# Which of the crystals of two elements has the wanted band gap

Target: a band gap of 9.447 eV, within 0.100 eV. Candidates: 11 crystals of two elements. Each is calculated in turn with HSE06@PBE in GPAW. The calculations use structures relaxed beforehand with r2SCAN.

The mean atomic mass of each candidate is already known:

| candidate | structure | mean atomic mass (u) |
|---|---|---|
| GeC | R-3m | 42 |
| GeTe | P6_3/mmc | 100 |
| SnO2 | P6_3/mmc | 50 |
| RbSb2 | C2/m | 110 |
| Cs2O | Pnma | 94 |
| BiF3 | ReO3 type | 66 |
| Sb2O3 | Fdd2 | 58 |
| MgF2 | rutile | 21 |
| KSb | P2_1/c | 80 |
| Si3Sn | R3m | 51 |
| SiSn | I2_12_12_1 | 73 |

For crystals of two elements, earlier results indicate that the band gap is mostly smaller where the mean atomic mass is higher. The search uses this to decide which candidate to try.

Cs2O is calculated first. It gives 3.078 eV. This is too low. The next candidate is MgF2, whose mean atomic mass is lower, at 21 u. It gives 9.457 eV. MgF2 gives 9.457 eV, which meets the target. Total: two runs.